Choice of a crystal with a prescribed mean nearest-neighbour distance from crystals that contain zinc

Among 12 crystals that contain zinc, one with a mean nearest-neighbour distance of 2.471 Å, within 0.009 Å, was sought by calculating candidates in sequence with LAMMPS 22 Jul 2025 and Stillinger-Weber.

The candidates and their known mean atomic masses are as follows.

```
candidate      structure  mean atomic mass (u)
ZnCd4HgTe3Se3         Cm                111.28
Zn3HgTe4            P3m1                113.39
ZnHg3Se2S2            Pm                111.15
Zn7HgSe2S6            Cm                 63.03
Zn2Cd4TeS5          P3m1                 72.36
Zn4Hg4Te3SeS4       P3m1                103.37
ZnCd2TeS2           Imm2                 80.32
ZnCdSe2              R3m                 83.93
Zn3Cd3Te4SeS          P1                 96.23
ZnCd3Te2Se2           Pm                101.97
Zn6Cd6TeSe2S9       P31m                 68.37
Zn2Cd3HgSe6           Cm                 95.20
```

Earlier results show a tendency among crystals that contain zinc: a higher mean atomic mass mostly goes with a larger mean nearest-neighbour distance. This served as a guide for the choice.

I began with Zn7HgSe2S6, which gave 2.376 Å. To bring the value up, I chose ZnCdSe2, whose mean atomic mass is higher at 83.93 u. Its result was 2.494 Å. I estimated the required mean atomic mass at about 79.86 u with a straight line through the last two points. ZnCd2TeS2, at 80.32 u, was the closest match left and gave 2.508 Å. The result for ZnCd2TeS2 moved away from the target, against the rule of thumb, so the mean atomic mass is not all that counts. With the result too high, a lower mean atomic mass was called for, and Zn2Cd4TeS5 (72.36 u) came next, giving 2.463 Å. With this result inside the tolerance, this crystal is the one sought, found after four runs.